**Search over biaxial strain in the (110) plane for a wanted volume per atom in TiN (rock salt)**

Goal: the biaxial strain in the (110) plane at which TiN (rock salt) has a volume per atom of 9.26 Å³, within 0.02 Å³. Calculations with GFN1-xTB in tblite 0.8.0. Only -1, 0, +1 and +2 % are available as settings.

Beginning at 0 %: 9.17 Å³. Because stretching a crystal usually gives it more volume and the current value is too low, +2 % is tried next. It gives 9.38 Å³. A straight line through the last two runs reaches the target near +0.9 %. The nearest available setting is +1 %, which gives 9.27 Å³. The target of 9.26 Å³ is met within tolerance, so the search stops here.